The task is to pick, from 14 crystals that contain lanthanum, one with a density of states near the Fermi level of 0.71 states/eV per atom, allowing 0.03 states/eV per atom either way. The density of states near the Fermi level of each candidate is calculated with PBEsol in SIESTA, one at a time. The following table gives, for each candidate, the mean nearest-neighbour distance found in earlier calculations.

```
candidate   structure  mean nearest-neighbour distance (Å)
LaTe        rock salt                                 3.20
LaNi2As2       I4/mmm                                 2.53
LaCu2          P6/mmm                                 2.68
LaFe2BiO6         R32                                 2.04
La3InSi         Pm-3m                                 3.04
La2As          I4/mmm                                 3.15
LaIn2        P6_3/mmc                                 3.07
LaH         NiAs type                                 2.62
LiLaAg4Ge4       P4mm                                 2.69
LiLaGeP2         Pmmm                                 2.62
LaNi2Si          R-3m                                 2.50
La2CuO4        I4/mmm                                 2.20
CsLaAl2Ge2       Pmm2                                 2.79
LaMnRuSi2       I-4m2                                 2.55
```

Our choice was guided by earlier results for crystals that contain lanthanum, which show that those with a larger mean nearest-neighbour distance mostly also have a higher density of states near the Fermi level. We start with La2As. Its density of states near the Fermi level is 1.29 states/eV per atom. We need to bring the value down, so the next crystal should have a smaller mean nearest-neighbour distance. We pick LaNi2Si (2.50 Å) and get 0.71 states/eV per atom. This crystal fulfils the target of 0.71 states/eV per atom. It is the one we were looking for, found after two runs.